For AlCo6Mo (P-6m2) we ask which biaxial strain in the (11-20) plane gives an in-plane stress of 2.556 GPa within 0.600 GPa. The answer comes from a series of PBE calculations carried out in VASP. Keep in mind that runs are possible only at -1.6, -0.8, +0.8 and +1.6 %.

The first run, at −1.6 %, gives −5.490 GPa. So far the result is too low. We know that more stretching needs more tensile stress, and this tells us which side to move to. The next setting is −0.8 %, and it gives −2.837 GPa. The linear estimate from the two latest results is about +0.83 %. The closest setting to that is +0.8 %, which gives 2.880 GPa. With this, we are within the tolerance of the target, and no further runs are needed.